# Finding the biaxial strain in the (110) plane at which GeO2 (rutile) reaches a target minimum optical phonon frequency

We want to know at which biaxial strain in the (110) plane the minimum optical phonon frequency of GeO2 (rutile) comes to 140.6 cm⁻¹, allowing 1.0 cm⁻¹ either way. PBEsol calculations in the unnamed code will tell us. The available runs cover -2.25, -1.5, -0.75 and 0 %, and no other settings.

Our first run is at 0 %. The result is 148.4 cm⁻¹.

With -0.75 %, the next run gives 141.2 cm⁻¹. This is the only direction left, because the first run used the last setting at one end of the range and its value was too high.

This lies within the tolerance of the target, so no further runs are needed.